Which of 11 crystals that contain aluminium has an elastic constant C13 of 98.9 GPa, within 4.0 GPa? The elastic constant C13 is calculated for one candidate at a time with SevenNet-l3i5+D3(BJ) in SevenNet. The formation energy of each candidate is known from earlier calculations and is listed below.

```
candidate,structure,formation energy (eV/atom)
AlSbTeSe2,R3m,-0.406
ScAl2InO6,P-3m1,-2.849
Sc4AlN5,R-3m,-1.929
Zn2Al2Se5,P-3m1,-0.657
Al4In4Sb4As3P,R3m,-0.173
YAl3O6,R3,-3.164
ScAlO3,R32,-3.277
AlInCu2Te4,I-4,-0.228
AlInO3,R3m,-2.342
AlAgS2,I-42d,-0.821
YSc2AlO6,R32,-3.264
```

In earlier results for crystals that contain aluminium, the formation energy and the elastic constant C13 mostly move in opposite directions, so that a higher formation energy tends to accompany a lower elastic constant C13. This informs the choice of candidate.

1. Calculation begins with Zn2Al2Se5, which gives 17.4 GPa.
2. Being too low, the last result points to a lower formation energy. YAl3O6, with -3.164 eV/atom, is calculated next and gives 99.4 GPa.

Since the value is sufficiently close to the target of 98.9 GPa, this is the crystal that was being looked for. The search required two runs.